This memo sets out a search for the strain along [0001] under uniaxial stress giving AlNiCu2 (R-3m) a mean nearest-neighbour distance of 2.5746 Å within 0.0010 Å, using MACE-MPA-0 calculations in MACE 0.3.16. Only the settings 0, +0.75, +1.5 and +2.25 % are available for calculation.

A first calculation at 0 % yields 2.5500 Å. The value so far is too low. Since stretching a crystal usually moves its atoms apart, the next setting is +0.75 %, on the side this indicates. It gives 2.5595 Å.

The last two runs, joined by a straight line, point to about +1.94 %. The run at +2.25 %, the nearest available, gives 2.5745 Å. That lies within tolerance, and no further runs are needed.